We require the share of Mg replaced by Cd that brings the band gap of MgSe (zinc blende) to 2.419 eV (tolerance 0.100 eV). Runs were made with VASP 6.6.1 at the MVS level. Structural relaxation was carried out separately, with r2SCAN, prior to these calculations. Only the settings 0, 25, 50, 75 and 100 % are available for calculation.

The initial run was made at 25 % and gave 3.350 eV. That is too high. To establish the direction, a second run at 75 % was made, giving 2.361 eV. This meets the target of 2.419 eV within tolerance. The search is complete after two runs.